We search 13 crystals of space group P2_1/m for a crystal with a band gap of 0.847 eV, accepting deviations up to 0.200 eV. Each candidate is calculated separately with r2SCAN+D3(BJ) in GPAW 26.7.0. The candidates are listed below together with their mean atomic mass, which is known beforehand.

```
candidate  mean atomic mass (u)
SnH9C3Br                  17.41
Mo2TeSe2S                 84.92
ScSbTe2Se                100.18
MoTe2                    117.05
Sb4Te3S3                  96.60
Re2Te3Se                 139.03
W2Se3S                   106.11
Mo2Te3Se                 108.95
PbH9C3I                   27.09
NbBiTe4                  135.38
TiSe3                     71.20
InB3P2N2                  29.65
SbPO4                     36.12
```

Among crystals of space group P2_1/m, a higher mean atomic mass has in earlier results mostly gone together with a smaller band gap. The search uses this to decide which candidate to try. The calculation for NbBiTe4, the first candidate, yields 0.000 eV. Because the last result is too low, we move to MoTe2, whose mean atomic mass of 117.05 u is lower. The calculation yields 0.000 eV. The result is below the target, so we continue with Sb4Te3S3, a candidate with a lower mean atomic mass (96.60 u), and obtain 0.571 eV. The straight line through the last two results hits the target near 86.72 u in mean atomic mass. Of the crystals left, Mo2TeSe2S is nearest, with 84.92 u. It comes out at 0.943 eV. Since the value falls inside the tolerance, the search ends here with this crystal as the one sought.